### ZnCd3S4 (Cm): finding the strain along [100] under uniaxial stress that gives a chosen volume per atom

At which strain along [100] under uniaxial stress does the volume per atom of ZnCd3S4 (Cm) come to 23.14 Å³, within 0.02 Å³? I answered this with PBEsol calculations in GPAW 26.7.0. The settings are limited to -2.4, -1.2, 0, +1.2 and +2.4 %, so any run has to use one of them.

I started at 0 %, which gave 23.17 Å³.

The current value is too high. Stretching a crystal usually gives it more volume, so I chose -2.4 % as the next setting. It gave 23.01 Å³.

The runs at -2.4 % and 0 % bracket the target. I tried -1.2 %, in between, and got 23.09 Å³.

This search ended without a match. -1.2 % and 0 % are next to each other among the available settings, and their results enclose 23.14 Å³, yet both fall outside the tolerance. I record 0 % as the closest, with 23.17 Å³. Interpolating linearly between them puts the target at about -0.5 %.